We look for a crystal among 9 crystals that contain scandium whose elastic constant C44 is 86.4 GPa, to within 2.0 GPa. Each candidate is calculated separately with PET-OMat-S, using UPET. We begin from values obtained in earlier calculations. The formation energy of each candidate is shown below.

```
candidate   structure  formation energy (eV/atom)
Li2ScTiRh4       R-3m                      -0.609
YScSn          I4/mmm                      -0.668
Y3Sc3GaN7         R3m                      -1.555
Sc3GaN4          R-3m                      -1.471
ScCo3P2        P6/mmm                      -0.748
Sc3In2N5         R-3m                      -1.062
Sc2Fe17C3        R-3m                      -0.088
ScRe5Sn2C2     I4/mmm                       0.250
Sc3AlCu2       P4/mmm                      -0.336
```

Previous results for crystals that contain scandium suggest a rule we can use here: a higher formation energy mostly comes with a lower elastic constant C44. We pick candidates accordingly.

The first candidate is Li2ScTiRh4. Its elastic constant C44 comes out as 51.4 GPa.

We are below the target and go to a lower formation energy: the calculation for Y3Sc3GaN7, with a formation energy of -1.555 eV/atom, yields 87.3 GPa.

Hence this crystal is the one we set out to find, and the search ends.